**A search through films with (10-10) faces for a wanted value of band gap**

Problem: among 10 films with (10-10) faces, find one with a band gap within 0.10 eV of 1.24 eV. Method: WC, in SIESTA 5.4.2, calculating one candidate after another.

The table below lists the mean nearest-neighbour distance for each candidate, taken from earlier calculations.

```
candidate,crystal structure,film,mean nearest-neighbour distance (Å)
InAg5(10-10),–,"7 Å, In at the surface",2.849
CdSn2Te3(10-10),P-3m1,15.5 Å,2.984
Ag(10-10),–,"7 Å, Ag at the surface",2.844
Na2LiF3(10-10),P-3m1,5.5 Å,2.035
Zn3CdO4(10-10),–,"11 Å, Cd at the surface",1.984
CdSe(10-10),wurtzite,11.2 Å,2.603
Ag5Au(10-10),–,"7 Å, Au at the surface",2.845
ZnS(10-10),wurtzite,13.1 Å,2.299
MnBi(10-10),NiAs type,11.2 Å,2.800
CuAuSn2(10-10),P-3m1,11.0 Å,2.657
```

We can be guided by a trend seen before in films with (10-10) faces: those with a larger mean nearest-neighbour distance mostly have a smaller band gap.

We start with CuAuSn2(10-10). The calculation gives 0.00 eV.

We are below the target, so we move to ZnS(10-10), with a smaller mean nearest-neighbour distance of 2.299 Å. Its result is 2.49 eV.

This is too high, so we turn to a crystal with a larger mean nearest-neighbour distance: CdSe(10-10), with 2.603 Å. It gives 1.29 eV.

The result fits the target of 1.24 eV, so this is the crystal we wanted. In all, the search took three runs.